Selecting a crystal with a target volume per atom from crystals that contain antimony

Calculations with MACE-MPA-0 in MACE 0.3.16 are used to search 13 crystals that contain antimony for one whose volume per atom comes to 22.208 Å³, allowing a deviation of 0.700 Å³, with one candidate calculated at a time.

Already known for each candidate is the mean atomic mass, which the following table lists.

| candidate | mean atomic mass (u) |
|---|---|
| B12SbP (R3m) | 20.18 |
| Cu4SbAs (P4mm) | 75.14 |
| ZnCdSn2Sb4 (Ama2) | 112.78 |
| Al2Ga2Sb3P (Amm2) | 73.71 |
| Y2Pt2SbP (R3m) | 120.12 |
| Ga2BSbAs2 (I-4m2) | 70.31 |
| Sc2NbSbO8 (Cm) | 36.05 |
| Cu3SbS4 (I-42m) | 55.08 |
| Mg6Sb3As (R-3m) | 58.60 |
| Al2InSb3 (I-4m2) | 89.01 |
| Ta4Sb3AsO16 (P2) | 59.17 |
| Ga2SbP (Pmn2_1) | 73.05 |
| PdSb (rock salt) | 114.09 |

Among crystals that contain antimony, a higher mean atomic mass has mostly gone together with a larger volume per atom in earlier results, which provides a guide for the search. The search opens with Ta4Sb3AsO16, for which the volume per atom comes to 14.146 Å³. Because the value is below the target, Al2InSb3 is tried next, since its mean atomic mass of 89.01 u is higher. It returns 31.815 Å³. A linear estimate from the two latest results gives a mean atomic mass of about 72.79 u for the target, and Ga2SbP, which at 73.05 u comes nearest among the remaining crystals, gives 25.145 Å³. From a straight line through the last two results, the target should correspond to a mean atomic mass of roughly 66.02 u, and the nearest remaining candidate, Ga2BSbAs2 with 70.31 u, gives 21.576 Å³. The search therefore ends with this crystal, which matches the target of 22.208 Å³ after four runs.